Using PBEsol in VASP, we calculate the mean nearest-neighbour distance of 8 crystals of space group Pm that contain nitrogen one at a time until one reaches 2.2890 Å, within 0.0100 Å.

The table below gives the mean atomic mass of each candidate, which is already known.

| candidate | mean atomic mass (u) |
|---|---|
| AlIn3AsN3 | 61.05 |
| ZrSi2GeSn2N8 | 40.68 |
| Ba2C2S2IN2Cl | 55.32 |
| Al2Ga2Sb3N | 71.59 |
| SiGeSnN4 | 39.35 |
| Sc2GaInN4 | 41.31 |
| Ga3AlN4 | 36.52 |
| TaNbVCN2 | 60.80 |

Earlier results for crystals of space group Pm that contain nitrogen show that those with a higher mean atomic mass mostly have a larger mean nearest-neighbour distance, and we use this to guide the choice of the next candidate. SiGeSnN4 is calculated first, and its mean nearest-neighbour distance is 1.8149 Å. As this falls short, the next choice is AlIn3AsN3, whose mean atomic mass of 61.05 u is higher, and its result is 2.0907 Å. The value is too low. A higher mean atomic mass should help, so we take Al2Ga2Sb3N, whose mean atomic mass is 71.59 u, and obtain 2.2957 Å. The search is thus finished after three runs, since this crystal is the one we set out to find.